### Selection from crystals of space group I4/m on the basis of volume per atom

We require a crystal, from 11 crystals of space group I4/m, whose volume per atom is 13.056 Å³ (tolerance 0.200 Å³). Each candidate is calculated in turn with UPET 0.3.1 at the PET-OMat-S level. Each candidate's mean atomic mass is known in advance, as shown here.

| candidate | mean atomic mass (u) |
|---|---|
| Sr2PdTeO6 | 50.53 |
| HfPbO3 | 86.74 |
| Sr2PtTeO6 | 59.39 |
| Sr2NiTeO6 | 45.75 |
| Ca2LiRuO6 | 28.42 |
| Ca2TiPbO6 | 43.12 |
| Sr2CdWO6 | 56.75 |
| Hf5P4C | 102.84 |
| B2Te5 | 94.23 |
| Sr2VIrO6 | 51.44 |
| Sr2HfRuO6 | 55.08 |

Among crystals of space group I4/m, a higher mean atomic mass has generally gone with a larger volume per atom in earlier results, and the search is steered accordingly. Starting with Ca2LiRuO6, the volume per atom comes out at 11.349 Å³. This is below the target, so a crystal with a higher mean atomic mass was chosen next: Ca2TiPbO6, whose mean atomic mass is 43.12 u. It gives 12.937 Å³. That matches the target of 13.056 Å³, so this is the crystal being looked for.